Which of the films with (010) faces meets a target ionisation energy?

From a pool of 13 films with (010) faces, one candidate at a time is calculated with PBE in GPAW 26.7.0, with the goal of finding an ionisation energy of 5.480 eV to within 0.050 eV.

The candidates are listed below together with their band gap, as obtained in earlier calculations.

```json
[
  {"candidate": "Cu2ICl(010)", "crystal structure": "Pmc2_1", "film": "7.0 Å", "band gap (eV)": 1.7},
  {"candidate": "MgSiP2(010)", "crystal structure": "Pna2_1", "film": "12.1 Å", "band gap (eV)": 1.7},
  {"candidate": "Sn2Sb2Se5(010)", "crystal structure": "Cm", "film": "11.8 Å", "band gap (eV)": 0.9},
  {"candidate": "CoP2(010)", "crystal structure": "P2_1/c", "film": "5.5 Å", "band gap (eV)": 0.4},
  {"candidate": "ZrGeO4(010)", "crystal structure": "P2_1/m", "film": "7.4 Å", "band gap (eV)": 3.3},
  {"candidate": "GaCuTeSe(010)", "crystal structure": "Cc", "film": "4.2 Å", "band gap (eV)": 1.5},
  {"candidate": "SnPb2SeS2(010)", "crystal structure": "Cm", "film": "4.3 Å", "band gap (eV)": 1.4},
  {"candidate": "MgSn2O3(010)", "crystal structure": "P2_1/m", "film": "6.0 Å", "band gap (eV)": 1.5},
  {"candidate": "Mg2Cd3Te4Se(010)", "crystal structure": "Cm", "film": "4.6 Å", "band gap (eV)": 2.3},
  {"candidate": "CoAuSe2C2(010)", "crystal structure": "Pc", "film": "5.6 Å", "band gap (eV)": 0.1},
  {"candidate": "ZrO2(010)", "crystal structure": "P2_1/c", "film": "13.1 Å", "band gap (eV)": 2.0},
  {"candidate": "MgGeN2(010)", "crystal structure": "Pna2_1", "film": "10.0 Å", "band gap (eV)": 2.1},
  {"candidate": "ZnCdHgTe3(010)", "crystal structure": "Imm2", "film": "11.4 Å", "band gap (eV)": 0.9}
]
```

Among films with (010) faces, previous calculations show that a larger band gap generally accompanies a higher ionisation energy. The selection is informed by this correlation.

The search starts with Mg2Cd3Te4Se(010), yielding 5.691 eV.

With the value too high, a smaller band gap is sought, and MgGeN2(010) (2.1 eV) is selected. It returns 5.487 eV.

This crystal thus satisfies the target, and the search ends after two runs in total.